Setting the mean nearest-neighbour distance of ScAlSi2O7 (C2) through the biaxial strain in the (100) plane

This section determines, by calculation with PBE in VASP, the biaxial strain in the (100) plane that gives ScAlSi2O7 (C2) a mean nearest-neighbour distance of 1.6977 Å to within 0.0008 Å. At settings other than -1.5, -0.75, 0, +0.75 and +1.5 %, no runs could be done.

The search begins at -0.75 %, where the result is 1.7017 Å. It is known that stretching a crystal usually moves its atoms apart. With the current value too high, the search therefore moves to -1.5 %, where the result is 1.6975 Å.

With this value the tolerance is met, and the search is complete. By interpolation between the runs, the setting that gives exactly 1.6977 Å is about -1.464 %.